Using PET-OMAD-S in UPET 0.3.1, we searched for the strain along [010] under uniaxial stress at which TaNb4C5 (C2/m) has a volume per atom of 10.95 Å³, within 0.01 Å³. Only -3, -1.5, 0, +1.5 and +3 % are available as settings for the runs.

At +1.5 %, the result is 11.07 Å³. It is known that stretching a crystal usually gives it more volume. The result so far was too high, so the next setting was -1.5 %. This gave 10.95 Å³. This is within the tolerance, and the search ends.